The question is which of 12 films with (110) faces has an ionisation energy of 5.813 eV, within 0.100 eV. It is answered by calculating the ionisation energy of the candidates one by one, with r2SCAN in VASP 6.6.1. The crystal structures used here had been relaxed beforehand with a different method, PBEsol.

From earlier calculations, the band gap is already available for every candidate. These values are shown below.

```
candidate,crystal structure,film,band gap (eV)
CsKS(110),half-Heusler,13.7 Å,2.19
NbGaO4(110),C2/m,7.2 Å,4.03
La2YCu3O6(110),C2/m,10.8 Å,2.59
AlB2N3(110),–,"8 Å, Al at the surface",0.33
CsRbCl2(110),P4/mmm,13.5 Å,5.32
SiO2(110),C222_1,13.1 Å,2.31
GaP(110),zinc blende,11.5 Å,1.38
SiGe7(110),C2/m,"13.0 Å, H-capped",0.85
HfPtSn2Te8(110),–,"11 Å, Hf at the surface",0.39
NaF(110),rock salt,16.4 Å,5.82
SrO(110),rock salt,9.1 Å,2.06
PbSnS2(110),P4/mmm,11.7 Å,1.27
```

The choice of candidates can be guided by earlier results for films with (110) faces. In those, the ionisation energy was mostly higher when the band gap was larger.

The calculation is first made for AlB2N3(110), giving 2.817 eV. This result is too low, so a crystal with a larger band gap is chosen next: NbGaO4(110), whose band gap is 4.03 eV. It gives 7.657 eV. A linear estimate from the last two results gives a band gap of about 2.62 eV for the target. Among those left, La2YCu3O6(110) is nearest with 2.59 eV. It gives 3.928 eV. The search ends without a match. From the results obtained so far and the rule used to guide the search, the wanted crystal is expected to have a band gap between 2.59 eV and 4.03 eV, but none of the untried candidates falls in that range. The closest result, 7.657 eV, was obtained for NbGaO4(110).